### Target effective hole mass in crystals that contain gallium

Search among 12 crystals that contain gallium for an effective hole mass of 1.33 mₑ (tolerance 0.05 mₑ). Each candidate run separately, r2SCAN in VASP. Before the runs, all structures had been relaxed with PBE.

Known values of band gap from previous calculations, per candidate:

```
candidate	band gap (eV)
GaAlN2 (P-4m2)	3.15
LuAlGaInO6 (Cm)	2.79
Al2Ga2SbAs3 (Pm)	0.60
Al2GaIn2Sb5 (Cm)	0.54
Al3Ga2SbAs4 (R3m)	0.33
Al2Ga2BP5 (R3m)	1.00
AlGaSbP (Pmm2)	0.50
Al10GaBN12 (P1)	4.23
GaAl3As4 (P-43m)	1.38
AlGa2BP4 (Pm)	0.98
LuGaAg2O4 (P-1)	1.51
YGaO3 (R-3c)	4.43
```

Guide for the search: in earlier results for crystals that contain gallium, effective hole mass mostly rises with band gap, a larger band gap going with a larger effective hole mass.

First candidate: AlGaSbP. Effective hole mass: 0.19 mₑ. Below target, so larger band gap next: LuAlGaInO6, band gap 2.79 eV, gives 2.46 mₑ. From the last two results, linearly, target at band gap ≈ 1.65 eV. LuGaAg2O4 comes closest with 1.51 eV and gives 1.36 mₑ. Result for LuGaAg2O4: 1.36 mₑ. Within tolerance. Search ends.